## Crystals that contain manganese: a search by mean nearest-neighbour distance

I look among 14 crystals that contain manganese for one with a mean nearest-neighbour distance of 2.4600 Å, within 0.0200 Å. Each candidate is calculated separately with PET-OMat-S in UPET. I list the known mean atomic mass for each candidate here.

| candidate | mean atomic mass (u) |
|---|---|
| MnCoNi3Pd3 (P-4m2) | 76.15 |
| MnBiO3 (R3m) | 62.38 |
| Mn2Fe2Ni (Fmm2) | 56.05 |
| MnTe2 (Pa-3) | 103.38 |
| MnCo6Ni5 (P3m1) | 58.50 |
| MnAgO2 (P6_3/mmc) | 48.70 |
| MnFe3Co2 (P4/mmm) | 56.72 |
| Mn2PI (P-6m2) | 66.94 |
| Sr3Mn2O7 (I4/mmm) | 40.39 |
| Mn3AlC (Pm-3m) | 40.76 |
| MnHgSe2 (R3m) | 103.37 |
| Mn2Hg2N (Cmmm) | 105.01 |
| Mn2NiPd (I4/mmm) | 68.75 |
| TiMnO3 (R-3) | 30.16 |

I choose the candidates using a trend from earlier results: among crystals that contain manganese, the mean nearest-neighbour distance is mostly larger where the mean atomic mass is higher. Starting with Mn2PI, I find 2.5785 Å. Since the value is too high, I move to Mn2Fe2Ni, whose mean atomic mass is lower at 56.05 u. The result is 2.4289 Å. From a linear estimate through the last two results, I expect the target near a mean atomic mass of 58.31 u. The closest remaining candidate is MnCo6Ni5, at 58.50 u. It yields 2.4590 Å. This is the crystal I was looking for, so the search ends after three runs.